**Finding the strain along [1-100] under uniaxial stress that gives HfTeSe (P3m1) the wanted Fermi velocity**

We need the strain along [1-100] under uniaxial stress that brings the Fermi velocity of HfTeSe (P3m1) to 3.955 ×10⁵ m/s, within 0.040 ×10⁵ m/s. Runs are made with PBE+D3(BJ) in VASP. We can run at -3, -1.5, 0, +1.5 and +3 % and at no other setting.

Run 1 at 0 % gives 4.199 ×10⁵ m/s.
Too high. The direction is not yet known. A probe at +1.5 % gives 3.979 ×10⁵ m/s.
That meets the target of 3.955 ×10⁵ m/s within the tolerance. No further runs are needed.